The question for W2TeO9 (Cmmm) is at which pressure its band gap reaches 2.204 eV, within 0.006 eV. We answer it with GLLB-SC calculations in GPAW. The crystal structures had been relaxed beforehand with PBE. For this study, runs are limited to 0, 2.5, 5 and 10 GPa, with nothing in between.

The first run, at 0 GPa, gives 2.147 eV.

The starting run used an end-of-range setting, and the result undershot. Only one side is left to try, so 5 GPa comes next, with a result of 2.206 eV.

Close enough to the target of 2.204 eV, so we are done after two runs.